### Lattice parameter a of SrO (rock salt) as a function of share of O replaced by Te

The share of O replaced by Te giving SrO (rock salt) a lattice parameter a of 6.58 Å (within 0.07 Å) is sought. Each run uses PBEsol in GPAW 26.7.0. Runs are available only at 0, 25, 50, 75 and 100 %.

Initial setting 50 %, result 6.10 Å. Below target, direction unknown from one point. Second run at 100 % gives 6.62 Å. This is within the tolerance around the target of 6.58 Å, so the search ends here after two runs. Exactly 6.58 Å would lie near 96.2 %, interpolating between the runs.